The task: find the biaxial strain in the (001) plane at which ZrTiO4 (I-4m2) has a band gap of 1.947 eV, within 0.010 eV. We calculate with PBE in Quantum ESPRESSO. We treat the settings as a discrete list: 0, +1.5, +3 and +4.5 %. A run at any value outside this list is not possible.

We start with +3 % and obtain 2.013 eV.
The result is above the target. To find the direction, we run at 0 % as well, and obtain 2.216 eV.
If we draw a straight line through the last two results, it hits the target near +4.0 %. At +4.5 %, the nearest setting, we obtain 1.941 eV.
That value lies close enough to the target, 1.947 eV, and we stop after three runs.